Question: at which pressure does the density of Si5Sn2C (Cmm2) reach 4.093 g/cm³, within 0.008 g/cm³? Answered by calculations with LDA in VASP 6.6.1. The admissible settings are 0, 1, 2, 3 and 4 GPa, and no others.

At 0 GPa, the first run gives 4.045 g/cm³.

It is known that pressure raises the density. With the value too low, the search moves to 2 GPa, which gives 4.132 g/cm³.

By a straight line through the last two points, the target lies at about 1.1 GPa. Next run at 1 GPa, the nearest possible setting, gives 4.089 g/cm³.

4.089 g/cm³ at 1 GPa is within the tolerance. Search finished after three runs.